The aim is to find the strain along [001] under uniaxial stress at which HfTi2V3N6 (C2/m) has a density of 7.589 g/cm³, to within 0.009 g/cm³. Calculations were carried out with PET-OMAD-S in UPET. The setting may take the values -2, -1, 0, +1 and +2 % and no others.

The search begins at +1 %, where the result is 7.611 g/cm³.

So far the value is too high. It is known that stretching a crystal usually lowers its density. The search therefore continues with +2 %, and the result is 7.564 g/cm³.

The target of 7.589 g/cm³ lies between the results for +1 % and +2 %, which are neighbouring settings, but neither result falls within the tolerance. The closer of the two is +1 %, with 7.611 g/cm³. Linear interpolation between the two results places the target at about +1.5 %.